Matching a set elastic constant C11 within crystals of space group P-6m2 that contain antimony

Among 12 crystals of space group P-6m2 that contain antimony, one with an elastic constant C11 within 5 GPa of 208 GPa is sought. Calculations with PET-OMat-S in UPET 0.3.1 are run for one candidate at a time. Listed below is the mean nearest-neighbour distance of the candidates, as found in earlier calculations.

```
candidate   mean nearest-neighbour distance (Å)
Cu2SnSb                                   2.631
Sr2AgAuSb2                                3.013
Mn2CdSb                                   2.760
Sc2AlSb3                                  2.923
AgAu2Sb                                   2.803
WMoSb2                                    2.742
TaSbS2                                    2.565
InNi4Sb                                   2.523
V6BiSb                                    2.582
Cu2BiSb                                   2.658
Cu2AgSb                                   2.592
Al2AgSn2Sb                                2.922
```

The choice of candidates follows a pattern seen in earlier results for crystals of space group P-6m2 that contain antimony: a larger mean nearest-neighbour distance mostly comes with a lower elastic constant C11.

1. The first candidate is WMoSb2, and its elastic constant C11 comes out as 187 GPa.
2. The result falls short of the target. Moving to a smaller mean nearest-neighbour distance, the next candidate is Cu2BiSb (2.658 Å), which gives 99 GPa.
3. This does not fit the rule of thumb: the result for Cu2BiSb is further from the target, showing that mean nearest-neighbour distance alone does not settle it. The search continues. Since the value is below the target, a candidate with a smaller mean nearest-neighbour distance is chosen: InNi4Sb, at 2.523 Å. Its result is 211 GPa.

This is the crystal that was looked for, so the search ends here.